We look for the pressure at which the lattice parameter c of ZrTiO4 (P-4m2) reaches 5.1157 Å within 0.0050 Å, and answer this with revTPSS calculations in VASP 6.6.1. Only the settings 0, 2, 4 and 8 GPa are open to calculation.

We start at 0 GPa and obtain 5.1709 Å. The current result is too high. It is known that pressure usually shortens the lattice parameters. The search accordingly steps to 4 GPa, where the value becomes 5.1154 Å.

With this value inside the tolerance, no further run is needed. An interpolation between the runs places exactly 5.1157 Å at about 3.98 GPa.